### Target electron affinity search across films with (10-10) faces

This search covers 12 films with (10-10) faces. The aim is an electron affinity of 4.0 eV, within 0.1 eV, calculated with HSE06@PBE in GPAW 26.7.0, one crystal after another. The structures come from an earlier relaxation with PBE, a different method from the one used here.

Earlier calculations supply the band gap of the candidates. They appear in the following table.

```
candidate	crystal structure	film	band gap (eV)
ZnO(10-10)	–	14 Å, Zn at the surface	2.5
SiGe(10-10)	R-3m	3.4 Å, H-capped	3.1
GaP(10-10)	wurtzite	6.7 Å	2.3
Al3Ga3Sb3As2P(10-10)	P31m	6.3 Å	0.9
Rb2SnF6(10-10)	P-3m1	10.7 Å	7.6
LuF3(10-10)	P-3m1	10.1 Å	9.2
CdSe(10-10)	wurtzite	3.8 Å	2.5
AlSb(10-10)	wurtzite	7.6 Å	1.7
HgTe(10-10)	P3_121	10.9 Å	1.5
Mg3Cd3Te2SeS3(10-10)	P31m	19.5 Å	2.2
GaAs(10-10)	wurtzite	3.5 Å	2.3
AlAs(10-10)	wurtzite	3.5 Å	3.1
```

Earlier results for films with (10-10) faces show that those with a larger band gap mostly have a smaller electron affinity. This guides the choice of candidates. We begin the search at GaAs(10-10), which yields 3.4 eV. The result lies below the target. Next is Al3Ga3Sb3As2P(10-10), whose band gap is smaller (0.9 eV), and it yields 4.4 eV. From the last two results, a straight line places the target at a band gap of about 1.5 eV. HgTe(10-10), with 1.5 eV, lies closest and yields 4.0 eV. This crystal is the one the search looks for, so it stops here.